I want the share of Ti replaced by Zr at which the volume per atom of TiSe2 (CdI2 type) reaches 22.579 Å³, within 0.200 Å³. I calculate it with r2SCAN+D3(BJ) in VASP 6.6.1. I can only run the calculation at 0, 25, 50, 75 and 100 %.

At 0 % the result is 21.766 Å³. I started at one end of the available settings and the value was too low. Every remaining setting lies on one side. With 50 % the value is 23.671 Å³. The last two points, joined by a straight line, put the target near 21 %. Closest available: 25 %. It gives 22.717 Å³. This result is within the tolerance, so no further runs are needed.